Tuning the density of PtSn3S8 (R-3m) by biaxial strain in the (0001) plane

Aim: the biaxial strain in the (0001) plane that brings the density of PtSn3S8 (R-3m) to 4.650 g/cm³, within 0.009 g/cm³. Method: PBE in Quantum ESPRESSO 7.5. The set of settings I can compute is fixed to -0.8, 0, +0.8 and +1.6 %, and no other setting can be checked.

The first run, at 0 %, gives 4.707 g/cm³. The last run left the value too high. Given that stretching a crystal usually lowers its density, the next setting should be +1.6 %. With it I get 4.590 g/cm³. The linear estimate from the last two runs is about +0.78 %. The closest setting is +0.8 %. It gives 4.648 g/cm³. This is within the tolerance, so I stop here.

I list the complete sequence of runs below, in the order in which I performed them.

```
strain (%),density (g/cm³)
0,4.707
1.6,4.590
0.8,4.648
```